To find which of 12 crystals of space group Imm2 reaches a longitudinal speed of sound of 3.8 km/s within 0.1 km/s, the candidates are calculated one by one with PBEsol in the unnamed plane-wave code.

For each candidate, the volume per atom is already known from earlier calculations and is given in the following table.

```json
[
  {"candidate": "Cu2SiTe3", "volume per atom (Å³)": 25.40},
  {"candidate": "Ga5SbAs2P2", "volume per atom (Å³)": 22.67},
  {"candidate": "Ga3SbAsP", "volume per atom (Å³)": 23.59},
  {"candidate": "VWN2", "volume per atom (Å³)": 9.23},
  {"candidate": "Zn2CdHg2Te5", "volume per atom (Å³)": 31.70},
  {"candidate": "Mg2Zn2CdSe5", "volume per atom (Å³)": 24.94},
  {"candidate": "HfTaNbC3", "volume per atom (Å³)": 11.34},
  {"candidate": "In5Sb2As3", "volume per atom (Å³)": 30.63},
  {"candidate": "SiGe", "volume per atom (Å³)": 21.28},
  {"candidate": "AlGa2AsN2", "volume per atom (Å³)": 14.20},
  {"candidate": "Ti2RuMoN2", "volume per atom (Å³)": 11.38},
  {"candidate": "MgZn4S5", "volume per atom (Å³)": 19.85}
]
```

Among crystals of space group Imm2, a larger volume per atom has mostly gone with a lower longitudinal speed of sound in earlier results, and the choice of candidates follows this.

A first calculation for SiGe yields 6.3 km/s. Next comes Zn2CdHg2Te5, chosen for its larger volume per atom of 31.70 Å³ because the last result was too high, and it yields 3.2 km/s. Linear estimation from the last two results gives a volume per atom of about 29.68 Å³. Of the remaining crystals, In5Sb2As3, at 30.63 Å³, lies nearest, and it yields 3.8 km/s. This crystal is therefore the one that was sought.